Finding the biaxial strain in the (100) plane that gives BaCa2AsP (P4mm) a target density

At which biaxial strain in the (100) plane does the density of BaCa2AsP (P4mm) reach 2.97 g/cm³, within 0.01 g/cm³? We answer this with PBE calculations in CP2K. Keep in mind that runs are possible only at -1.6, -0.8, 0, +0.8 and +1.6 %.

At +1.6 %, the starting point, the result is 2.87 g/cm³. So far the result is too low. We know that stretching a crystal usually lowers its density, and this tells us which side to move to. The next setting is +0.8 %, and it gives 2.90 g/cm³.

The linear estimate from the two latest results is about −1.07 %. The closest setting to that is −0.8 %, which gives 2.97 g/cm³. This matches the target of 2.97 g/cm³ within the tolerance, so the search stops after three runs.